At which pressure does the lattice parameter a of ZrTaSiC (R3m) come to 3.174 Å, within 0.003 Å? I settle this with PBE calculations in VASP 6.6.1. I can run the calculations only at the following settings: 0, 3, 6 and 9 GPa.

At 0 GPa, the first calculation yields 3.226 Å. The result so far is too high. Since pressure usually shortens the lattice parameters, I move to 3 GPa, which gives 3.207 Å. A straight line through the last two runs reaches the target at about 8.2 GPa. The nearest available setting is 9 GPa, which gives 3.174 Å. This is within the tolerance, so I stop here.